For Sr2LaNbO6 (Pmm2), I searched for the biaxial strain in the (001) plane that sets its volume per atom to 16.661 Å³, within 0.030 Å³, using PBEsol in the unnamed code. I could only run the calculations at -3, -1.5, 0, +1.5 and +3 %, so the answer has to come from those settings.

The first calculation, at +3 %, comes out at 17.348 Å³.
So far the value was too high. It is well established that stretching a crystal usually gives it more volume, so the next setting to try was 0 %, and it gave 17.111 Å³.
The last step helped but was not enough. Going on to -1.5 %, I obtained 16.906 Å³.
Fitting a straight line to the last two runs points to about -3.3 %. The nearest setting, -3 %, gives 16.655 Å³.
That result lies within the tolerance, so four runs were all it took.